This search asks which of 12 films with (11-20) faces has an ionisation energy of 5.479 eV to within 0.060 eV. Candidates are calculated one by one with PBEsol, using VASP. Structure relaxation had been done separately, with PBE. For each candidate the band gap is already known from earlier calculations:

| candidate | crystal structure | film | band gap (eV) |
|---|---|---|---|
| SnC(11-20) | wurtzite | 7.2 Å, H-capped | 2.433 |
| Si3Ge(11-20) | R3m | 7.8 Å, H-capped | 1.112 |
| ScInO3(11-20) | R3c | 10.9 Å | 1.929 |
| PtTeSe(11-20) | P3m1 | 3.9 Å | 0.509 |
| SnPbO2(11-20) | R3m | 5.7 Å | 1.019 |
| InBP2(11-20) | R3m | 3.7 Å | 1.142 |
| AlCuO2(11-20) | P6_3/mmc | 7.2 Å | 1.470 |
| ScInN2(11-20) | R-3m | 6.6 Å | 0.332 |
| Zn3TeSeS(11-20) | P3m1 | 4.1 Å | 2.511 |
| Al2TeC(11-20) | R3m | 7.3 Å | 0.788 |
| SiGe(11-20) | P-3m1 | 4.0 Å, H-capped | 2.582 |
| YScInN3(11-20) | P3m1 | 10.1 Å | 0.965 |

Earlier results for films with (11-20) faces show that those with a larger band gap mostly have a higher ionisation energy. This guides the choice of candidates.

The first candidate is SnC(11-20), and its ionisation energy comes out as 4.773 eV.

Too low, so we pick a larger band gap. For SiGe(11-20), with 2.582 eV, we get 5.481 eV.

This crystal is the one we were looking for.